To find the biaxial strain in the (001) plane giving Ag (fcc) a c-axis product of resistivity and mean free path of 8.368 ×10⁻¹⁶ Ω m² (tolerance 0.010 ×10⁻¹⁶ Ω m²), a series of r2SCAN calculations was carried out in the unnamed code. Runs can be carried out at -1.5, -0.75, +0.75 and +1.5 %, and nowhere in between.

The initial calculation, at +1.5 %, returns 8.577 ×10⁻¹⁶ Ω m². A value above the target from the first run, taken at an end of the range, leaves only one direction open. Next in that direction is +0.75 %, with a result of 8.524 ×10⁻¹⁶ Ω m². On a linear estimate from the two latest runs, the target lies near −1.46 %. The nearest setting is −1.5 %, giving 8.367 ×10⁻¹⁶ Ω m². This meets the target within the tolerance, so the search is complete after three runs.